An effective electron mass of 0.69 mₑ, within 0.04 mₑ, is sought among 14 crystals of two elements, calculating the candidates one by one with r2SCAN in VASP. Earlier calculations give the band gap of each candidate, as listed in the table below.

| candidate | band gap (eV) |
|---|---|
| BeSe (zinc blende) | 3.13 |
| CO2 (P4_12_12) | 7.36 |
| Ga2Se3 (Pnma) | 1.60 |
| MgO (rock salt) | 5.73 |
| CsI (CsCl type) | 4.49 |
| K3Sb (Fm-3m) | 1.33 |
| TlCl (CsCl type) | 2.51 |
| LiN3 (R-3m) | 4.02 |
| Na2Se (antifluorite) | 2.69 |
| Cs2Se3 (Cmc2_1) | 1.05 |
| CO2 (C2/c) | 7.69 |
| As3N5 (Imm2) | 1.58 |
| Mg2Ge (antifluorite) | 0.43 |
| Li2S3 (Cmc2_1) | 1.83 |

Among crystals of two elements, a larger band gap has mostly come with a larger effective electron mass in earlier results, which guides the selection.

Starting with Mg2Ge, the result is 0.24 mₑ. The result is too low, which points to a larger band gap. The next candidate is therefore BeSe, with a band gap of 3.13 eV, and it gives 0.35 mₑ. Since the result is too low, MgO is taken next, with its larger band gap of 5.73 eV. It gives 0.37 mₑ. This result is too low, so a crystal with a larger band gap is taken next: CO2 (C2/c), with a band gap of 7.69 eV. It gives 0.97 mₑ. A straight line through the last two results puts the target at a band gap of about 6.78 eV. Of the crystals left, CO2 (P4_12_12) comes nearest, at 7.36 eV, and gives 0.92 mₑ. The results so far, together with the rule that guided the search, place the band gap of the wanted crystal between 5.73 eV and 7.36 eV, yet no untried candidate falls in that interval. The closest result, 0.92 mₑ, belongs to CO2 (P4_12_12), and the search ends here after five runs.